Crystals of space group P-43m that contain carbon screened for a target formation energy

The question addressed here is which of 11 crystals of space group P-43m that contain carbon reaches a formation energy of 0.17 eV/atom, with a tolerance of 0.02 eV/atom. It is answered by calculating the formation energy with LDA in the unnamed plane-wave code, candidate by candidate.

For each candidate, the mean nearest-neighbour distance is available from earlier work and appears in the table below.

| candidate | mean nearest-neighbour distance (Å) |
|---|---|
| Si4Ge3C | 2.1270 |
| Ge3Sn4C | 2.3921 |
| Ti3SiC4 | 1.9402 |
| Ta4GeC3 | 2.1280 |
| SiSn3C4 | 2.0035 |
| Ta4Ge3C | 2.2006 |
| Ti3SnC4 | 2.0357 |
| Nb4GeC3 | 2.1325 |
| Si3SnC4 | 1.9252 |
| Ti4Ge3C | 2.1509 |
| Ti3NbC4 | 2.0232 |

Among crystals of space group P-43m that contain carbon, earlier results indicate that a larger mean nearest-neighbour distance mostly goes with a higher formation energy. The choice of candidates follows this trend.

The search begins with Ta4Ge3C, for which the calculated formation energy is 0.73 eV/atom. Too high, so Si3SnC4 is tried next, with a smaller mean nearest-neighbour distance of 1.9252 Å. Its result is 0.07 eV/atom. The straight line defined by the last two results meets the target at a mean nearest-neighbour distance of approximately 1.9669 Å. The next calculation is therefore for Ti3SiC4, whose mean nearest-neighbour distance of 1.9402 Å is the closest available, and it gives -0.03 eV/atom. For Ti3SiC4 the value moved in the wrong direction. This indicates that the mean nearest-neighbour distance does not fully determine the result, and the search goes on. With the value too low, Ti3SnC4 is chosen next for its larger mean nearest-neighbour distance of 2.0357 Å. The calculation returns 0.16 eV/atom. This lies within the tolerance around the target of 0.17 eV/atom, so this crystal is the one sought. The search required four runs.